Finding the strain along [0001] under uniaxial stress that gives MoP (WC type) the wanted volume per atom

At which strain along [0001] under uniaxial stress does the volume per atom of MoP (WC type) reach 14.24 Å³, within 0.01 Å³? We answer this with PBEsol calculations in GPAW. We pick the answer from -0.8, 0, +0.8 and +1.6 %, because those are the only settings we can run.

We start at +0.8 % and get 14.20 Å³. The current value is too low. Physics tells us that stretching a crystal usually gives it more volume. On that basis we pick +1.6 % next and get 14.24 Å³. The run at +1.6 % gives 14.24 Å³ and so meets the target of 14.24 Å³.